### Locating a desired maximum zone-centre phonon frequency without LO shift among crystals that contain zirconium

The question here is which of 11 crystals that contain zirconium has a maximum zone-centre phonon frequency without LO shift of 594.6 cm⁻¹, within 20.0 cm⁻¹. I calculated the maximum zone-centre phonon frequency without LO shift for one candidate at a time with MACE-MPA-0 in MACE 0.3.16.

Earlier calculations give the volume per atom for every candidate, as shown below.

| candidate | structure | volume per atom (Å³) |
|---|---|---|
| BaZrAl2O6 | I-42m | 11.2 |
| Zr2TaNbO8 | P-4m2 | 11.2 |
| Zr3Al3NiCu2 | P-62m | 16.4 |
| Zr2NbSiO8 | Cmmm | 11.6 |
| Zr2TiVSi4 | Pmm2 | 16.3 |
| Zr2Hf2NbO10 | R-3m | 11.1 |
| ZrHfSi2O8 | I-4m2 | 11.2 |
| La2ZrZnO6 | R-3 | 13.7 |
| Mg2ZrTiO6 | Fm-3m | 12.7 |
| BaZrIr6Si4 | P6/mmm | 16.7 |
| ZrWTe8 | P422 | 30.2 |

In earlier results for crystals that contain zirconium, those with a larger volume per atom mostly had a lower maximum zone-centre phonon frequency without LO shift. I relied on this when choosing the next candidate.

A first calculation for Zr2TiVSi4 gave 360.6 cm⁻¹. The value was too low. Zr2Hf2NbO10 has a smaller volume per atom (11.1 Å³) and gave 604.6 cm⁻¹. This crystal is the one that was sought, and the search ended after two runs.